## Computational screening of crystals that contain aluminium by band gap

Which of 8 crystals that contain aluminium has a band gap of 0.58 eV, within 0.04 eV? We calculate band gap for one candidate at a time, at the vdW-DF-cx level with Quantum ESPRESSO. All structures had previously been relaxed at the PBE+D3(BJ) level. For every candidate, mean atomic mass is known in advance:

| candidate | mean atomic mass (u) |
|---|---|
| AlPd3Bi2I2 (I-4m2) | 127 |
| AlB7N8 (Imm2) | 13 |
| AlGa3Te2SeS (P3m1) | 75 |
| AlB7P2N6 (Cm) | 16 |
| Al4Te2SeS (P3m1) | 59 |
| Al2Ga2Te2SeS (P3m1) | 70 |
| AlPd3Bi2Br2 (I-4m2) | 116 |
| Al3GaTe2SeS (P3m1) | 65 |

The choice of candidates relies on a trend from earlier results for crystals that contain aluminium: a higher mean atomic mass mostly goes with a smaller band gap.

1. The calculation for Al4Te2SeS comes first and returns 0.88 eV.
2. Next is AlGa3Te2SeS, whose mean atomic mass of 75 u is higher. Its result is 0.55 eV.

Since this agrees with the target of 0.58 eV, the search ends with this crystal.